**Biaxial strain in the (0001) plane required for a specified volume per atom in NbN (WC type)**

Target: a volume per atom of 10.424 Å³ for NbN (WC type), tolerance 0.020 Å³. Variable: biaxial strain in the (0001) plane. Calculations: r2SCAN in the unnamed code. Calculations can be carried out for -2.4, -1.6, -0.8 and 0 % only, and at no other setting.

Starting at -1.6 %, the calculation gives 10.576 Å³.

The current value is too high. Since stretching a crystal usually gives it more volume, the next run uses -2.4 %. It gives 10.437 Å³.

The target of 10.424 Å³ is met within tolerance, and the search stops here.